Finding the thickness of a hydrogen-capped film with (001) faces that gives Ge (diamond) a wanted minimum direct gap

We want the minimum direct gap of Ge (diamond) to come to 1.85 eV, within 0.04 eV, by changing the thickness of a hydrogen-capped film with (001) faces. Calculations with optB88-vdW in SIESTA show when it does. All structures had first been relaxed with a separate method, PBEsol. Keep in mind that runs can be done at 5.7, 7.1, 8.5 and 9.9 Å and nowhere in between.

We start at 8.5 Å and get 1.20 eV. Too low. To learn which way to move, we run a second time at 5.7 Å and get 1.84 eV. That is close enough to 1.85 eV, so we stop.